We determine the biaxial strain in its plane at which MgSnP2S6 (single layer) has a mean nearest-neighbour distance of 2.1856 Å. The tolerance is 0.0010 Å. Calculations use r2SCAN as implemented in VASP. Calculations are available only at -1.6, -0.8, 0, +0.8 and +1.6 %.

At 0 %, the first calculation yields 2.1807 Å. The current result is too low. It is known that stretching a crystal usually moves its atoms apart. This points to +0.8 %, which yields 2.1856 Å. The search is complete after two runs, as this result lies within the tolerance.